### Adjusting pressure to reach a chosen density in ZnTe (P6_3mc)

The question is at which pressure the density of ZnTe (P6_3mc) comes to 6.018 g/cm³, within 0.020 g/cm³. The runs use Stillinger-Weber in LAMMPS 22 Jul 2025. Calculations can be done at 0, 1, 2 and 4 GPa and at no other setting.

Run 1 is at 0 GPa. It gives 5.645 g/cm³.

The value so far is too low. Since pressure raises the density, the next setting is 2 GPa. It gives 5.854 g/cm³.

Drawing a straight line through the last two results points to about 3.6 GPa. The next run is at 4 GPa, the nearest possible. It gives 6.019 g/cm³.

The run at 4 GPa gives 6.019 g/cm³. This meets the target of 6.018 g/cm³. Total: three runs.